The goal is a density of 8.963 g/cm³, within 0.007 g/cm³, for AlFeCu3Pd3 (P-4m2), and the setting we vary is the biaxial strain in the (001) plane. All runs use PET-OMat-S in UPET. Runs are only possible at the following settings: 0, +0.8, +1.6 and +2.4 %.

The first run, at 0 %, gives 9.096 g/cm³. Our current value is too high. Physics points the way here: stretching a crystal usually lowers its density. Following that, we moved to +0.8 % and obtained 9.047 g/cm³. A straight line through the last two runs reaches the target at about +2.17 %. The nearest available setting is +2.4 %, and it gives 8.964 g/cm³. With that, the result sits within the tolerance of the target, and the search closes after three runs.